# Pressure as a means of fixing the volume per atom of WMoTe2Se2 (P3m1)

The question is at which pressure the volume per atom of WMoTe2Se2 (P3m1) comes to 20.7 Å³ to within 0.1 Å³. It is answered by calculations with PBE+D3(BJ) in GPAW. The available settings are limited to 0, 1.5, 3 and 4.5 GPa, and each run uses one of these.

At 0 GPa the first result is 21.7 Å³. The current result is too high. It is known that pressure lowers the volume per atom, so the search moves to 1.5 GPa, where the value is 21.2 Å³.

On a linear estimate the target lies at about 3.0 GPa. Of the settings available, 3 GPa is nearest. It gives 20.7 Å³. That lies within the tolerance, and no further runs are needed.